The question considered is which of 9 crystals of space group Pmmm that contain boron reaches a Grüneisen parameter of 1.584, with a tolerance of 0.020. The Grüneisen parameter is computed candidate by candidate, with PBEsol in Quantum ESPRESSO.

Values of bulk modulus from earlier calculations are available for all candidates and are shown here.

| candidate | bulk modulus (GPa) |
|---|---|
| YScB4 | 184.12 |
| ScHfB4 | 232.15 |
| MgScB4 | 176.25 |
| HfTiB4 | 262.41 |
| YZrB4 | 208.25 |
| HfNbB4 | 282.34 |
| HfTaB4 | 291.21 |
| MgTiB4 | 203.42 |
| HfAlB4 | 231.87 |

Among crystals of space group Pmmm that contain boron, a higher bulk modulus has mostly gone with a larger Grüneisen parameter in earlier results, and the search uses this as a guide.

HfTaB4 is taken first. Its Grüneisen parameter comes out as 1.691. The value is above the target. Next comes a crystal with a lower bulk modulus: HfTiB4, at 262.41 GPa. Its result is 1.335. The straight line through the two most recent results reaches the target at a bulk modulus of about 282.55 GPa. HfNbB4, whose bulk modulus of 282.34 GPa is nearest, yields 1.594. The result is close enough to 1.584, so this is the crystal that was looked for. The search took three runs.